Selecting from crystals that contain iodine by formation energy

Among 8 crystals that contain iodine, one with a formation energy of -1.71 eV/atom is sought. The tolerance is 0.05 eV/atom. Candidates are calculated one after another with PBE in SIESTA. The volume per atom of each candidate is known from earlier calculations. The table lists these values.

| candidate | structure | volume per atom (Å³) |
|---|---|---|
| Na3ScI4F2 | I4/mmm | 43.070 |
| CuPtAsI | P3m1 | 21.615 |
| Ba2CuI2Cl4 | I4/mmm | 35.527 |
| Hg3PIO4 | P2_13 | 17.031 |
| Ca2CuI2Cl4 | I4/mmm | 32.399 |
| K2TlAuI6 | P4/mmm | 44.413 |
| Cs5ICl4 | P4/mmm | 44.573 |
| Sr2CuI2Cl4 | I4/mmm | 34.189 |

Among crystals that contain iodine, a larger volume per atom mostly goes with a lower formation energy. The search uses this to pick candidates. A first calculation for Na3ScI4F2 yields a formation energy of -2.05 eV/atom. The result is too low. So the search turns to a smaller volume per atom. The choice is Ba2CuI2Cl4, at 35.527 Å³. Its result is -1.77 eV/atom. The last two results define a straight line. It reaches the target at a volume per atom of about 33.911 Å³. Sr2CuI2Cl4 is nearest among those left, at 34.189 Å³, and it gives -1.69 eV/atom. The result matches the target of -1.71 eV/atom within the tolerance. The search ends with this crystal.